The task for GaInN2 (P3m1) is to find the biaxial strain in the (0001) plane that brings its density to 6.696 g/cm³, within 0.010 g/cm³, using PBEsol calculations in Quantum ESPRESSO 7.5. Of all possible settings, only -1, 0, +1 and +2 % can be used in a run.

Starting point 0 % yields 6.610 g/cm³. Because stretching a crystal usually lowers its density, a value that is too low means stepping toward −1 %. Result: 6.703 g/cm³. Close enough to 6.696 g/cm³. Done after two runs.